For LaPd2Sb2 (P4/nmm), the density should be 8.526 g/cm³, within 0.007 g/cm³. Which biaxial strain in the (100) plane gives this? MACE-MPA-0 calculations in MACE 0.3.16 are used to find out. The available settings are -1, -0.5, 0, +0.5 and +1 %, and no others.

We begin at +0.5 % and get 8.464 g/cm³. The value so far is too low. We know that stretching a crystal usually lowers its density. So the next setting is -0.5 %. It gives 8.530 g/cm³. This is within the tolerance of the target value. We stop here after two runs.